The target is a band gap of 0.587 eV for GeSb2Te3Se (single layer), with a tolerance of 0.020 eV. The biaxial strain in its plane is varied, and each setting is calculated with PBEsol in VASP. Only the values 0, +1, +2 and +4 % can be sampled in the calculations.

The first run, at +2 %, gives 0.467 eV.

Too low so far. To find the direction, a second run is made at +1 %, giving 0.587 eV. This is within the tolerance of the target. The search ends here.